The question is which of the 12 crystals of space group P2_13 reaches a maximum zone-centre phonon frequency without LO shift of 392 cm⁻¹ within 10 cm⁻¹. Each candidate gets its own calculation with PET-OMat-S in UPET.

Earlier calculations provide the volume per atom of every candidate. The table shows them.

```json
[
  {"candidate": "AuSnSb", "volume per atom (Å³)": 25.690},
  {"candidate": "RuGe", "volume per atom (Å³)": 14.622},
  {"candidate": "RuSi", "volume per atom (Å³)": 13.262},
  {"candidate": "AlCo", "volume per atom (Å³)": 12.123},
  {"candidate": "BaPtBi", "volume per atom (Å³)": 33.200},
  {"candidate": "OsSi", "volume per atom (Å³)": 13.778},
  {"candidate": "MoGe", "volume per atom (Å³)": 15.600},
  {"candidate": "GaFe", "volume per atom (Å³)": 13.253},
  {"candidate": "CoGe", "volume per atom (Å³)": 12.491},
  {"candidate": "CoSi", "volume per atom (Å³)": 10.859},
  {"candidate": "FeSi", "volume per atom (Å³)": 10.988},
  {"candidate": "PtGe", "volume per atom (Å³)": 16.868}
]
```

For crystals of space group P2_13, earlier results link volume per atom and maximum zone-centre phonon frequency without LO shift. A larger volume per atom usually comes with a lower maximum zone-centre phonon frequency without LO shift. The next candidate is chosen on this basis.

The first candidate is CoGe. Its maximum zone-centre phonon frequency without LO shift comes out at 281 cm⁻¹. The value is too low. So the next pick is CoSi, whose volume per atom is smaller, at 10.859 Å³. It gives 427 cm⁻¹. Joining the last two results with a straight line gives a target volume per atom of about 11.250 Å³. Next is FeSi, the closest left at 10.988 Å³. It gives 468 cm⁻¹. The rule of thumb fails for FeSi, since the result moved away from the target. More than the volume per atom plays a role. The search goes on. Since the value exceeded the target, the next candidate was AlCo, with a larger volume per atom of 12.123 Å³. Its result was 399 cm⁻¹. This crystal meets the target of 392 cm⁻¹. The search stops here.